Share of Se replaced by S as a handle on the lattice parameter c of AlAgSe2 (I-42d)

We look for the share of Se replaced by S at which AlAgSe2 (I-42d) has a lattice parameter c of 10.7894 Å, within 0.0200 Å, using PBEsol in VASP 6.6.1. Keep in mind that runs can be done only at 0, 25, 50, 75 and 100 %.

Our first run is at 50 %. It yields 10.7340 Å. We are below the target and cannot yet tell which way to move, so we run at 100 %. The result is 10.4459 Å.

Wrong direction, so we switch to the other side and run at 0 %, obtaining 11.0365 Å. With the target between the results at 0 % and 50 %, we choose 25 % next and obtain 10.8401 Å. The search stops without a setting that hits 10.7894 Å within the tolerance. The results for the neighbouring settings 25 % and 50 % bracket the target, and 25 % is the closer of the two, at 10.8401 Å. A linear estimate places the target at roughly 37 %.

All of the runs mentioned so far are collected below in the order they were made.

```
share replaced (%)    c (Å)
50                  10.7340
100                 10.4459
0                   11.0365
25                  10.8401
```